The goal is a maximum zone-centre phonon frequency without LO shift of 169 cm⁻¹, within 10 cm⁻¹, among 12 crystals of three elements. Each candidate is calculated in turn, using r2SCAN in GPAW. The table below lists the mean atomic mass of each candidate, which is already known.

| candidate | mean atomic mass (u) |
|---|---|
| BaAlSn (P-6m2) | 94 |
| AlGaCu (half-Heusler) | 53 |
| InBP2 (P-4m2) | 47 |
| ZnCdSe2 (R3m) | 84 |
| YRh2Si2 (I4/mmm) | 70 |
| Zn3Te2Se (I-4m2) | 88 |
| ZnCdTe2 (P3m1) | 108 |
| Li2AlAg (F-43m) | 37 |
| Ca3AsI3 (Pm-3m) | 82 |
| GaInAs2 (P3m1) | 84 |
| Si3Ge2Sn (P3m1) | 58 |
| BaAlGe (P-6m2) | 79 |

For crystals of three elements, earlier results mostly pair a higher mean atomic mass with a lower maximum zone-centre phonon frequency without LO shift. Candidates are picked with this in mind. First up is Li2AlAg: 394 cm⁻¹. Too high. Moving to a higher mean atomic mass, we try BaAlGe (79 u) and get 343 cm⁻¹. The value lies above the target. Next is ZnCdTe2, whose mean atomic mass of 108 u is higher, and it gives 171 cm⁻¹. That matches the target of 169 cm⁻¹, and the search among crystals stops here.